Reaching a target volume per atom in KGdTeSe (R3m) by adjusting the biaxial strain in the (0001) plane

For KGdTeSe (R3m), the aim is a volume per atom of 32.4 Å³, within 0.1 Å³. The biaxial strain in the (0001) plane is varied, and each setting is calculated with MACE-MPA-0+D3(BJ) in MACE 0.3.16. Runs can be carried out at 0, +0.75, +1.5 and +2.25 %, and at no other setting.

Starting at 0 %, the calculation returns 31.8 Å³. The value so far is too low. It is known that stretching a crystal usually gives it more volume. The next run therefore uses +1.5 %, which gives 32.4 Å³. This lies within the tolerance of the target, and the search ends.